Looking through crystals that contain nitrogen for a target shear modulus

To find, among 9 crystals that contain nitrogen, the one with a shear modulus of 95.17 GPa, within 4.00 GPa, I calculated the candidates one by one using MACE-MPA-0 in MACE. Each candidate's formation energy was already available from earlier calculations, and the table below lists them.

```
candidate,structure,formation energy (eV/atom)
TiMoN2,Pmm2,-0.94
In5As4N,R3m,-0.06
Sc2AlIn2N5,C2/m,-0.85
Zr2HfN3,C2/m,-1.78
In3SbN2,I-4m2,0.17
AlGa4InN6,Cm,-0.57
AlGa2InAs2N2,Pc,-0.30
Zr3Ti3MoN7,Cm,-1.51
TaNbN2,Pm,-1.00
```

Earlier results for crystals that contain nitrogen show that those with a higher formation energy mostly have a lower shear modulus, and I used this to guide the choice.

The search began with In3SbN2, at 9.62 GPa. To bring the value up, the next candidate needed a lower formation energy, so I took TiMoN2 (-0.94 eV/atom), which gave 147.70 GPa. A straight line through the last two results puts the target at a formation energy of about -0.52 eV/atom. Of the crystals left, AlGa4InN6 comes nearest, at -0.57 eV/atom, and it gave 93.74 GPa. This is therefore the crystal the search was meant to find, reached after three runs.